Which of 11 crystals of the CdI2 type has a maximum zone-centre phonon frequency without LO shift of 229.70 cm⁻¹, within 20.00 cm⁻¹? We calculate the maximum zone-centre phonon frequency without LO shift with LDA in SIESTA 5.4.2, one candidate at a time.

We already know the volume per atom of each candidate from previous calculations. The values are as follows.

```
candidate,volume per atom (Å³)
Ta2C,13.35
HfS2,20.61
TiS2,17.22
SiO2,9.01
ZrSe2,23.73
BaGe2,26.67
ZrS2,20.73
NbTe2,25.41
SnSe2,24.95
MgI2,32.60
Ta2N,12.93
```

The choice follows a trend seen in earlier results for crystals of the CdI2 type. Those with a larger volume per atom mostly have a lower maximum zone-centre phonon frequency without LO shift. Our first choice, NbTe2, yields 259.79 cm⁻¹. Too high. A larger volume per atom should help, so we try BaGe2 (26.67 Å³) and get 215.97 cm⁻¹. This crystal meets the requirement, and we end the search.